Among 11 crystals of space group P2/m, one with a net spin moment per atom of 0.700 μB is sought. The tolerance is 0.060 μB. Calculations run one by one with Quantum ESPRESSO and PBEsol.

The mean nearest-neighbour distance of every candidate is known from earlier calculations. It is listed below.

| candidate | mean nearest-neighbour distance (Å) |
|---|---|
| Ni2PdPt | 2.5940 |
| HfTi2VS8 | 2.3786 |
| MnCr3Te4 | 2.7722 |
| FeCoPd2 | 2.6236 |
| VCuBr2F | 2.2914 |
| CoCuAg2 | 2.6634 |
| Li2CoGeO4 | 1.9743 |
| FeNi2 | 2.4432 |
| Mn3CuF8 | 2.0106 |
| MnCr3S4 | 2.3717 |
| MnCr3Se4 | 2.5729 |

The choice of candidate follows a rule for crystals of space group P2/m. In earlier results, a larger mean nearest-neighbour distance mostly came with a larger net spin moment per atom.

The search starts with MnCr3Te4. The result is 1.802 μB. The target is lower. Hence VCuBr2F is tried, whose mean nearest-neighbour distance is smaller at 2.2914 Å. Its value is 0.600 μB. If the last two results are joined by a straight line, the target corresponds to a mean nearest-neighbour distance of roughly 2.3314 Å. Among those not yet calculated, MnCr3S4 (2.3717 Å) is nearest, and the result is 1.272 μB. No match was found. For the wanted crystal, the mean nearest-neighbour distance should lie between 2.2914 Å and 2.3717 Å. This follows from the results so far and from the rule that guided the search. No candidate left untried falls between these values. The result nearest to this range was that of VCuBr2F, at 0.600 μB.